Search over biaxial strain in the (001) plane for InFeCo2 (Heusler). Goal: volume per atom = 12.61 Å³ within 0.02 Å³. Runs: PBEsol, VASP 6.6.1. Runs are available only at -1.5, 0, +1.5 and +3 %.

First run at 0 % gives 12.72 Å³. -1.5 % was chosen next because stretching a crystal usually gives it more volume and the value so far is too high. It gives 12.61 Å³. Result 12.61 Å³ at -1.5 %, within tolerance. Search ends.